### Screening crystals that contain titanium for a target transverse speed of sound

Among 10 crystals that contain titanium, we look for a transverse speed of sound of 3.01 km/s. Anything within 0.10 km/s will do. The transverse speed of sound comes from MACE-MPA-0 calculations in MACE 0.3.16, done for one candidate after another.

We already know the volume per atom of every candidate from earlier calculations. Here they are.

```json
[
  {"candidate": "TiCrAlC", "structure": "P3m1", "volume per atom (Å³)": 12.410},
  {"candidate": "TiNb3C4", "structure": "Pm-3m", "volume per atom (Å³)": 11.106},
  {"candidate": "Hf2Ti3CrN6", "structure": "P-6", "volume per atom (Å³)": 11.119},
  {"candidate": "Zr3Ti3CrN7", "structure": "Cm", "volume per atom (Å³)": 10.697},
  {"candidate": "ZrHfTiN3", "structure": "P-3m1", "volume per atom (Å³)": 11.187},
  {"candidate": "Ti4TaC5", "structure": "I4/mmm", "volume per atom (Å³)": 10.383},
  {"candidate": "TiAlCu", "structure": "Imma", "volume per atom (Å³)": 14.732},
  {"candidate": "KZrTiSnO6", "structure": "Cm", "volume per atom (Å³)": 20.983},
  {"candidate": "Ti3PtSi4", "structure": "Pm", "volume per atom (Å³)": 14.625},
  {"candidate": "TiNbTe2Se2", "structure": "Pm", "volume per atom (Å³)": 27.242}
]
```

Here a rule from crystals that contain titanium helps. As the volume per atom goes up, the transverse speed of sound mostly goes down in these crystals. We choose accordingly.

Candidate one is ZrHfTiN3, with a result of 3.90 km/s.

Above the target, so the next candidate should have a larger volume per atom. TiAlCu, at 14.732 Å³, gives 3.68 km/s.

Fit a straight line to the last two points. The target falls at a volume per atom of roughly 25.528 Å³. We pick TiNbTe2Se2 (27.242 Å³), the nearest one left. We get 1.63 km/s.

Since the value is too low, a crystal with a smaller volume per atom is chosen next. This is KZrTiSnO6, with 20.983 Å³, and it gives 2.39 km/s.

The search is over, and it found no match. Keep in mind what the rule told us. The wanted volume per atom lies between 14.732 Å³ and 20.983 Å³. Every untried candidate falls outside this range. For reference, KZrTiSnO6 gave the closest result, 2.39 km/s.